SiGe (P2/c), density. Want 4.836 g/cm³, within 0.020 g/cm³. Will scan biaxial strain in the (001) plane. PBE calculations in GPAW. We can compute at 0, +1.5, +3 and +4.5 % and at no other settings.

Started at +3 %. Result: 4.613 g/cm³. Value too low at this point. Stretching a crystal usually lowers its density, so we try +1.5 % next. The run gives 4.715 g/cm³. From a straight line through the last two results: about -0.3 %. Nearest setting, 0 %, gives 4.826 g/cm³. Close enough to 4.836 g/cm³. Search done after three runs.